Calculations with PBE in GPAW are run on 9 crystals of space group P3m1 in turn. The aim is a density of 7.09 g/cm³. The tolerance is 0.30 g/cm³.

The table below gives the known mean atomic mass of each candidate.

| candidate | mean atomic mass (u) |
|---|---|
| Ga2SiTe | 74 |
| InAuPdGe | 123 |
| ZnInNiSn | 89 |
| Ba3As4P2I4 | 99 |
| Ge7C | 65 |
| TaWGe | 146 |
| Si5Ge6Sn | 58 |
| CoCuAgIr | 106 |
| HfMoC | 95 |

For crystals of space group P3m1, earlier results show a trend. Where the mean atomic mass is higher, the density is mostly higher. The choice of candidates follows this trend. The search begins with Si5Ge6Sn, which gives a density of 4.13 g/cm³. The value is too low. ZnInNiSn is calculated next, because its mean atomic mass of 89 u is higher. The result is 7.59 g/cm³. The value exceeds the target. A crystal with a lower mean atomic mass is chosen next: Ga2SiTe, at 74 u. It gives 4.56 g/cm³. The search ends without a match. The results so far and the search rule place the wanted mean atomic mass between 74 u and 89 u. None of the untried candidates has a value in that range. The closest result was for ZnInNiSn, with 7.59 g/cm³.